The task was to set the share of In replaced by Lu so that GaIn3O6 (R3) had a volume per atom of 12.107 Å³, within 0.010 Å³. Calculations with MACE-MPA-0+D3(BJ) in MACE answered it. We could run the calculations at 0, 33.3, 66.7 and 100 % and at no other settings.

First we tried 100 %. That gave 12.413 Å³. The first run sat at the edge of the available settings, and its value came out too high. That left one side to search. 66.7 % came next and gave 12.319 Å³. That moved toward the target, but too little. We went further, to 33.3 %. It gave 12.226 Å³. The direction was right and the step too short. So we tried 0 %, further on. The value was 12.114 Å³. This was within the tolerance. The search stopped.